# A target formation energy among crystals of three elements

Among 9 crystals of three elements, the task is to find a crystal whose formation energy is -0.2389 eV/atom to within 0.0500 eV/atom. The formation energy is calculated with PBEsol, in Quantum ESPRESSO 7.5, candidate by candidate. For each candidate, the mean nearest-neighbour distance from earlier calculations is as follows.

| candidate | structure | mean nearest-neighbour distance (Å) |
|---|---|---|
| V3MoO8 | C2/m | 1.924 |
| AlIn3N4 | R-3m | 2.230 |
| Nb3B2C | Amm2 | 1.953 |
| LiAgSb2 | P4/nmm | 2.935 |
| NiAgO2 | P6_3/mmc | 1.971 |
| W5MoN6 | P3m1 | 1.985 |
| GaFe2Co | Heusler | 2.453 |
| MgHgSe2 | P6_3mc | 2.601 |
| Hf4CN2 | I-4m2 | 2.223 |

Earlier results for crystals of three elements show that those with a larger mean nearest-neighbour distance mostly have a higher formation energy, which guides the choice.

Candidate one is Nb3B2C: -0.3718 eV/atom. The result falls short, so a larger mean nearest-neighbour distance is tried: W5MoN6, at 1.985 Å, gives -0.2439 eV/atom. That matches the target of -0.2389 eV/atom within the tolerance, so this is the crystal looked for, found after two runs.